Here the search is over 10 crystals of space group Pmm2 for a density of 4.75 g/cm³, allowing 0.40 g/cm³. The calculations are done one at a time with PBE in VASP.

As a guide, the mean atomic mass of all candidates is listed here.

| candidate | mean atomic mass (u) |
|---|---|
| GaIn3Sb3P | 101.3 |
| Mg2ScTaO6 | 37.1 |
| Nb3Co2NiRu6 | 88.5 |
| Fe3Ni4Pd4Pt | 85.3 |
| Ag5PdSn2 | 110.4 |
| Ag2PtIr | 150.8 |
| CoNiAsP | 55.9 |
| TiVSi2 | 38.7 |
| TiCdSeC | 62.8 |
| Fe2CoNiPt3Rh | 114.7 |

Earlier results for crystals of space group Pmm2 suggest that a higher mean atomic mass usually goes with a higher density, and we use that to guide the choice.

The first candidate is Fe2CoNiPt3Rh, with a density of 14.07 g/cm³. Too high, so the next choice is Mg2ScTaO6, whose mean atomic mass is lower at 37.1 u. The result is 4.36 g/cm³. With this result the crystal counts as a match for 4.75 g/cm³, and no further candidates need to be checked.